This search asks at which biaxial strain in the (001) plane Mg3Zn4CdO8 (Pm) reaches a volume per atom of 12.505 Å³, within 0.020 Å³. MACE with MACE-MPA-0+D3(BJ) supplies the values. Only the settings -1.5, 0, +1.5 and +3 % are available for a run, and the search stays within them.

A first run at +1.5 % returns 12.672 Å³.

So far the value is too high. We know that stretching a crystal usually gives it more volume. This points to 0 % as the next setting, and it yields 12.504 Å³.

With this value inside the tolerance, no further run is needed.

The runs suggest, by interpolation, that exactly 12.505 Å³ lies at about +0.01 %.